The net spin moment per atom across crystals that contain manganese and the search for a chosen value

Calculations with PBEsol in SIESTA are used to search 12 crystals that contain manganese for one whose net spin moment per atom comes to 1.244 μB, allowing a deviation of 0.040 μB, with one candidate calculated at a time. Before these calculations were carried out, the crystal structures had been relaxed with a different method, r2SCAN.

Earlier calculations have already provided the density of states near the Fermi level for every candidate, and these values are collected below.

```
candidate    structure  DOS within 0.2 eV of the Fermi level (states/eV per atom)
MnCo2Pb        Heusler                                                       0.44
MnCo5Pd2        I4/mmm                                                       1.07
Mn4AlInB4         Cmmm                                                       0.88
Mn4AsC2Cl        P-6m2                                                       0.52
Sr3Mn2O5          Immm                                                       0.18
MnFe2Pt5        I4/mmm                                                       0.88
MnFePt6         P4/mmm                                                       0.80
MnCo2Sn        Heusler                                                       0.36
La2MnAlSe6       Fm-3m                                                       0.20
SrMn2BiO6         I4mm                                                       0.12
Ba2MnMoO6        Fm-3m                                                       0.22
Mn3Ge       Cu3Au type                                                       1.14
```

Earlier results for crystals that contain manganese show that those with a higher density of states near the Fermi level mostly have a larger net spin moment per atom, and this trend guides the choice of candidates. The first crystal calculated is MnCo2Pb, which gives 1.289 μB. The result is too high, so a candidate with a lower density of states near the Fermi level is needed, and MnCo2Sn, at 0.36 states/eV per atom, gives 1.262 μB. The search therefore ends with this crystal, which matches the target of 1.244 μB after two runs.